### A search over the pressure for a wanted lattice parameter a of Ni2PbO3 (Cmmm)

Target: a lattice parameter a of 3.707 Å for Ni2PbO3 (Cmmm), within 0.001 Å, reached by adjusting the pressure. Method: r2SCAN, in VASP. Within this protocol, a run can be made at each of 0, 2, 4 and 6 GPa, and at no setting outside this list.

A first calculation at 0 GPa returns 3.720 Å.

So far the result is too high. It is known that pressure usually shortens the lattice parameters. The search therefore continues with 4 GPa, and the calculation returns 3.710 Å.

The last two runs, joined by a straight line, point to roughly 5.2 GPa. The closest setting that can be used is 6 GPa, and it yields 3.706 Å.

That is within the tolerance, and no further run is needed.